I looked for a crystal with a maximum zone-centre phonon frequency without LO shift of 225.6 cm⁻¹, within 5.0 cm⁻¹, among 11 crystals with the hcp structure, working through them one at a time with LDA in VASP 6.6.1. Each candidate's volume per atom was already available from earlier calculations, and the table below lists them.

| candidate | volume per atom (Å³) |
|---|---|
| Ir | 14.0 |
| Zr | 21.9 |
| Au | 16.7 |
| Zn | 13.6 |
| Cu | 11.0 |
| Ag | 16.1 |
| Os | 13.8 |
| Ru | 13.1 |
| Mg | 21.7 |
| Ni | 10.1 |
| La | 32.6 |

Since earlier results for crystals with the hcp structure show that a larger volume per atom mostly comes with a lower maximum zone-centre phonon frequency without LO shift, I let this guide the choice. I started with Cu, whose maximum zone-centre phonon frequency without LO shift came out at 269.9 cm⁻¹. Being too high, the result pointed to a crystal with a larger volume per atom. That was Ag, at 16.1 Å³, with a result of 187.9 cm⁻¹. A linear estimate from the last two results gives a volume per atom of roughly 13.8 Å³, so I took Os, the nearest of those left at 13.8 Å³, and got 224.7 cm⁻¹. That makes this crystal the one being looked for, and the search stops here.